The biaxial strain in the (001) plane is sought at which the density of Cu2ZnSnSe4 (I-4) comes to 5.47 g/cm³, within 0.01 g/cm³. The density is calculated with PBE in VASP 6.6.1. Runs can be made only at -1, 0, +1 and +2 %.

Starting at 0 %: 5.43 g/cm³. The value is too low. Given that stretching a crystal usually lowers its density, the appropriate next setting is -1 %. The run with -1 % gives 5.47 g/cm³. The result lies within the tolerance around the target 5.47 g/cm³. The search stops after two runs.